It is to be determined at which share of N replaced by F a lattice parameter c of 6.1498 Å ± 0.0300 Å is obtained for NbN (NiAs type). r2SCAN calculations are run in the unnamed code for this. Runs can be performed at the following settings only: 0, 5.56, 12.5 and 25 %.

The first run is made at 5.56 %, and 5.6246 Å is obtained.

This is too low, and with one run it is not yet known which way to go. A second run is made at 25 %, giving 6.1399 Å. The result lies close enough to the target, and no further runs are needed. In total, two runs were made.